The aim was to find which of 13 crystals of the NiAs type has a transverse speed of sound of 6.4 km/s to within 0.1 km/s. Candidates were calculated one after another with CP2K 2026.2 at the PBE level.

For each candidate, the mean nearest-neighbour distance obtained in earlier calculations is summarized in the table below.

```
candidate  mean nearest-neighbour distance (Å)
MoN                                      2.187
CdTe                                     3.091
InP                                      2.794
YN                                       2.477
HfN                                      2.266
PbS                                      3.028
SiC                                      2.035
TaN                                      2.232
ZrN                                      2.307
PtSi                                     2.537
SiGe                                     2.651
HfC                                      2.357
NbAs                                     2.644
```

For crystals of the NiAs type, earlier results indicate that the transverse speed of sound is mostly lower when the mean nearest-neighbour distance is larger. This relation was applied in selecting the candidates. Initially, MoN was calculated, and its transverse speed of sound was found to be 3.7 km/s. A crystal with a smaller mean nearest-neighbour distance was required, since the result was too low. For SiC, with 2.035 Å, the calculation yielded 6.5 km/s. This crystal is therefore the one that was sought, and the search was ended.